## How strain along [0001] under uniaxial stress controls the uniaxial stress of SiC (wurtzite)

The task: find the strain along [0001] under uniaxial stress at which the uniaxial stress of SiC (wurtzite) comes to -7.60 GPa, within 1.00 GPa. The runs use LDA in CP2K 2026.2. Only a limited set of settings is available. It consists of -2.4, -1.2, +1.2 and +2.4 %.

Run one is at +1.2 %. It yields 6.68 GPa. Here the result is too high. It is known that more stretching needs more tensile stress. Following this, we try -2.4 %. It yields -14.11 GPa. A straight line through the last two runs reaches the target near -1.3 %. The closest available setting is -1.2 %. It gives -6.95 GPa. Close enough. The target of -7.60 GPa is reached, and the search ends after three runs.